**Pressure and the minimum direct gap of GeBi2Te4 (R-3m)**

The aim of this series of runs is to find the pressure at which the minimum direct gap of GeBi2Te4 (R-3m) reaches 0.399 eV, within 0.009 eV. Each run is a vdW-DF-cx calculation in Quantum ESPRESSO 7.5. The crystal structures used here had already been relaxed with rev-vdW-DF2 before these calculations were run. Calculations in this data set can be run only at 0, 1.5, 3 and 4.5 GPa, and no intermediate settings are available.

The search begins at 0 GPa, where the result is 0.518 eV.
The search began at one end of the settings, where the result turned out too high. Only one direction was left open after that, and the following run, at 1.5 GPa, gave 0.440 eV.
The previous step was in the right direction but too small. A run further on, at 4.5 GPa, returns 0.335 eV.
According to a linear estimate based on the last two runs, the target is reached at about 2.7 GPa. The nearest available setting is 3 GPa, where the result is 0.400 eV.
As this lies within the tolerance of the target, the search ended at this point.